# The biaxial strain in the (0001) plane at which CsMgCl3 (P6_3/mmc) attains a chosen density

Using SIESTA with PBE, we looked for the biaxial strain in the (0001) plane at which CsMgCl3 (P6_3/mmc) attains a density of 2.97 g/cm³, accepting results within 0.01 g/cm³. Runs are available at -0.5, 0, +0.5 and +1 % and at no other settings.

Our first calculation was done at 0 %. It yields 2.94 g/cm³.

The value so far is too low. Since stretching a crystal usually lowers its density, the next run moved to -0.5 %, which gave 2.97 g/cm³. The result falls within the tolerance, so this setting is the one we keep.